## Matching a target formation energy within a set of crystals of space group C2 that contain phosphorus

Calculations with PBE in Quantum ESPRESSO, performed for one candidate at a time, were used to find which of 11 crystals of space group C2 that contain phosphorus has a formation energy of -0.3239 eV/atom, within 0.0500 eV/atom.

Below, the candidates are listed together with their volume per atom, taken from earlier calculations.

| candidate | volume per atom (Å³) |
|---|---|
| Ga2In2SbAs2P | 27.3 |
| TaNbP2 | 15.9 |
| Au2AsPO8 | 16.0 |
| Al7Sb4P3 | 25.7 |
| Nb4AsP3 | 16.4 |
| Cs2BiPO4 | 23.9 |
| Al7As4P3 | 22.3 |
| AlGa2P3O12 | 13.6 |
| CsCrP2Te7 | 40.2 |
| Nb8AsP7 | 16.2 |
| Bi2AsPO8 | 15.0 |

Guided by earlier results for crystals of space group C2 that contain phosphorus, candidates were chosen on the basis that a larger volume per atom mostly goes with a higher formation energy among them.

Starting with Cs2BiPO4, we obtain a formation energy of -1.4784 eV/atom.

The result falls short of the target. Moving to a larger volume per atom, we calculated CsCrP2Te7 (40.2 Å³) and obtained -0.1265 eV/atom.

With the value above the target, we turned to Ga2In2SbAs2P, whose volume per atom is smaller at 27.3 Å³, giving -0.2432 eV/atom.

Being too high, the value calls for a smaller volume per atom. For Al7Sb4P3, with 25.7 Å³, the result is -0.3357 eV/atom.

This crystal is therefore the one sought, and the search ended after four runs.